The task is to find the biaxial strain in the (001) plane at which Zr2Br3Cl5 (P1) has a strain normal to the plane of -1.37 %, within 0.20 %, using PET-MAD-S 1.6+D3(BJ) in UPET 0.3.1. Calculations are available only at -2, -1, +1 and +2 %.

The search starts at +1 %, which gives -0.69 %. So far the result is too high, and a crystal that is stretched in a plane usually gets thinner across it. The search therefore continues with +2 %, giving -1.34 %. At +2 %, with -1.34 %, the target of -1.37 % is met after two runs.